Question: at what strain along [010] under uniaxial stress does the uniaxial stress of NbVO4 (Cmmm) reach −7.8 GPa, within 0.7 GPa? I answered this with PBEsol calculations in Quantum ESPRESSO. Only -2, -1, +1 and +2 % can be run, and nothing in between.

Starting at +1 % gives 3.5 GPa. The last value is too high, and more stretching needs more tensile stress. The next setting is therefore −2 %, with a result of −7.3 GPa. This meets the target within the tolerance. Total: two runs.